We search 14 crystals that contain rubidium for one with an electronic permittivity of 3.543 to within 0.100, running PBEsol calculations in Quantum ESPRESSO one candidate at a time.

For each candidate, the minimum direct gap is known from earlier calculations and appears below.

| candidate | structure | minimum direct gap (eV) |
|---|---|---|
| Rb2PdC2 | P-3m1 | 1.516 |
| RbI | CsCl type | 3.670 |
| Rb2Te | antifluorite | 2.142 |
| CsRbGe2Cl6 | Pm | 3.639 |
| RbCaF3 | cubic perovskite | 6.643 |
| RbBr | P6_3/mmc | 4.112 |
| RbAuBr4 | P2_1/c | 1.532 |
| RbAsF6 | R-3 | 4.952 |
| RbF | zinc blende | 5.197 |
| Rb4HCl3 | P4/mmm | 3.449 |
| RbH | rock salt | 2.695 |
| Cs3RbI4 | Im-3m | 3.514 |
| Rb4TiSe4 | P-43m | 2.260 |
| RbNaF2 | P4/mmm | 4.962 |

We let earlier results for crystals that contain rubidium guide the choice. In those, the ones with a larger minimum direct gap mostly have a lower electronic permittivity.

Our first calculation is for RbNaF2, and it gives an electronic permittivity of 2.040. With the result below the target, the next choice is RbH, which has a smaller minimum direct gap of 2.695 eV. Its result is 2.967. Too low. We move to Rb2Te, whose minimum direct gap is smaller at 2.142 eV, and get 3.522. This crystal is the one we were looking for, and the search stops here.